## Selecting from crystals of space group Immm by transverse speed of sound

The search covers 13 crystals of space group Immm and looks for a transverse speed of sound of 1.58 km/s ± 0.10 km/s. Each candidate gets its own PET-OMat-S calculation in UPET 0.3.1. The mean atomic mass of every candidate is already known:

| candidate | mean atomic mass (u) |
|---|---|
| MnNi5PtRu | 81 |
| VPt2 | 147 |
| Zr3Hf2N5 | 70 |
| Ni4RuSi10 | 41 |
| Sc2MnS3 | 40 |
| CuAg3Sn2 | 104 |
| TiTaSi2 | 71 |
| Ti3CN2 | 31 |
| CaMg3H8 | 10 |
| VW2Si6 | 65 |
| Cu3BrCl2 | 57 |
| Al3CoPtRh | 73 |
| Sr3As2 | 83 |

Among crystals of space group Immm, earlier results show that a higher mean atomic mass mostly goes with a lower transverse speed of sound. This guides the choice. The first candidate is TiTaSi2, with a transverse speed of sound of 2.99 km/s. Since the value is too high, we choose CuAg3Sn2, whose mean atomic mass is higher at 104 u. Its result is 1.61 km/s. This crystal is the one the search looks for, and the search ends after two runs.